### Search over biaxial strain in the (0001) plane for a given strain normal to the plane of Ta2Nb2VN5 (P-6m2)

At which biaxial strain in the (0001) plane does the strain normal to the plane of Ta2Nb2VN5 (P-6m2) come to -0.910 %, within 0.100 %? Calculations with PET-OMAD-S in UPET are used to answer this. The available settings are limited to -3, -1.5, +1.5 and +3 %.

At -3 %, the first calculation gives 1.292 %. The next run uses +1.5 % and gives -0.637 %. It was chosen because the value so far is too high and a crystal that is stretched in a plane usually gets thinner across it.

The change was in the right direction but too small. A run further on, at +3 %, gives -1.251 %. The target of -0.910 % lies between the results for the neighbouring settings +1.5 % and +3 %. Neither result is within the tolerance, so the search ends without a match. The closest is +1.5 % at -0.637 %, and linear interpolation places the target near +2.2 %.

All runs are summarised below in order of execution.

| strain (%) | normal strain (%) |
|---|---|
| -3 | 1.292 |
| 1.5 | -0.637 |
| 3 | -1.251 |